The aim here is to find the pressure that gives CaFe2S4 (I4_1/amd) a mean nearest-neighbour distance of 2.3508 Å, within 0.0030 Å. All runs use PET-OMat-S, in UPET 0.3.1. The calculations cover only the settings 0, 3, 6 and 9 GPa.

The first run, at 0 GPa, gives 2.3737 Å. So far the value is too high. It is known that pressure usually brings the atoms closer together. The search therefore moves to 3 GPa, which gives 2.3520 Å. That is within the tolerance, so no further run is needed.